Calculations with PBE, run in Quantum ESPRESSO 7.5, are used here to find the shear strain between [110] and [001] that brings the minimum direct gap of BaSrTi2O6 (P4/mmm) to 1.704 eV within 0.008 eV. Here the choice is restricted: a run can be set up at 0, +2.25, +4.5 and +6.75 %, but nowhere else.

The first run, at +2.25 %, gives 1.827 eV.

The value is above the target. With a single point the direction is unclear, so the next run is at 0 %, giving 1.863 eV.

Wrong direction, then. Trying +6.75 %, on the other side, gives 1.701 eV.

This lands close enough to the target of 1.704 eV, and the search stops there.